## Choosing from crystals of four elements by effective hole mass

The question is which of 11 crystals of four elements has an effective hole mass of 0.71 mₑ, within 0.09 mₑ. The effective hole mass is calculated with PBE in VASP 6.6.1, one candidate at a time. Previous calculations provide the band gap for all candidates, as follows:

```
candidate,band gap (eV)
Ba7SrZn4S12 (Pm),2.13
Cd6Te3Se2S (Cm),0.30
CsRb3ICl3 (Pm-3m),4.38
LiCrSeS (R3m),0.90
Na2TaNbS6 (R3),0.96
Sr4NbAlO8 (C2/m),2.43
BaZrAg2Te4 (Cmm2),1.30
MgZn2HgTe4 (Cm),0.57
ZrHf2MoO8 (Pmm2),0.51
BaTiSO2 (P4/mmm),0.65
NaLiCu2Te2 (P-3m1),0.82
```

For crystals of four elements, earlier results show a larger effective hole mass mostly in those with a larger band gap. The search follows this. The first candidate is Na2TaNbS6, with an effective hole mass of 0.93 mₑ. Since the value is too high, the next choice is BaTiSO2, whose band gap is smaller at 0.65 eV. The result is 0.63 mₑ. That meets the target of 0.71 mₑ, and the search stops after two runs.